The search seeks, among 13 crystals of three elements, one with an electronic permittivity of 2.51 to within 0.20, calculating each candidate in turn with r2SCAN in the unnamed code. Earlier calculations give the following band gaps for the candidates.

```
candidate	structure	band gap (eV)
Na3VO4	I-42m	4.3
Ag3IBr2	P-3m1	1.2
KNbO3	P4mm	2.0
Ga6AsP5	P3m1	1.4
Mg3BeTe4	P-43m	2.9
VCoSi	half-Heusler	0.8
Zn4SeS3	P-43m	2.4
Lu3YO6	Cm	4.7
Ba4Ta2O9	P6_3/m	4.6
NaSnP	P6_3mc	0.9
Si2GeN4	I-42d	3.9
AlGa2P3	I-4m2	1.9
PbZrO3	P4mm	2.6
```

The choice is guided by earlier results for crystals of three elements, in which the electronic permittivity is mostly lower where the band gap is larger. PbZrO3 is taken first and gives 5.55. To lower the result, Mg3BeTe4, with a larger band gap of 2.9 eV, is calculated next: 5.43. The value is too high. Si2GeN4 is calculated next, because its band gap of 3.9 eV is larger. The result is 4.68. Too high, so the search turns to a larger band gap, choosing Na3VO4 (4.3 eV), which gives 2.56. This crystal meets the criterion, and the search concludes after four runs.